### Finding the thickness of a film with (001) faces at which CsClO4 (F-43m) reaches a target electron affinity

For CsClO4 (F-43m), we look for the thickness of a film with (001) faces that brings the electron affinity to 1.817 eV, allowing a deviation of 0.010 eV, and we do so by running PBE calculations in VASP. Here the choice is limited: a run can be performed at 4, 8.1, 12.1 and 16.2 Å, and at no other setting.

Starting at 4 Å, we obtain 1.541 eV. The first run was made at one end of the range of settings, and its value came out too low. Only settings on one side of it are left to try, so we turn next to 8.1 Å, which gives 1.749 eV.

We are moving in the right direction but have not gone far enough. Continuing to 12.1 Å, we obtain 1.768 eV. Going on in the same direction, to 16.2 Å, because the last step did not go far enough, we obtain 1.812 eV. That falls within the tolerance, so no further runs are needed, and the search is complete after four runs.